**Searching crystals of space group P4/nmm for a wanted effective electron mass**

This entry follows a search among 9 crystals of space group P4/nmm for an effective electron mass of 0.382 mₑ, to within 0.020 mₑ. Each candidate was calculated in turn with r2SCAN+rVV10 in the unnamed plane-wave code. For reference, here is the minimum direct gap of every candidate, taken from previous calculations.

```
candidate  minimum direct gap (eV)
MgSnSe2                        0.9
NaAgSe                         0.5
MgSnS2                         1.2
SnPbF4                         3.8
Pb2SeS                         0.5
LaBiS2O                        1.1
SnPbCl4                        2.6
LaBiTe2O                       0.8
ZnSnO2                         1.6
```

Earlier results for crystals of space group P4/nmm show that those with a larger minimum direct gap mostly have a larger effective electron mass. This guides the choice of the next candidate. The search begins with NaAgSe, which gives 0.109 mₑ. The result lies below the target. We therefore moved to a larger minimum direct gap and tried SnPbCl4 (2.6 eV), which gives 0.368 mₑ. This crystal meets the target of 0.382 mₑ and is the one we wanted. The search took two runs.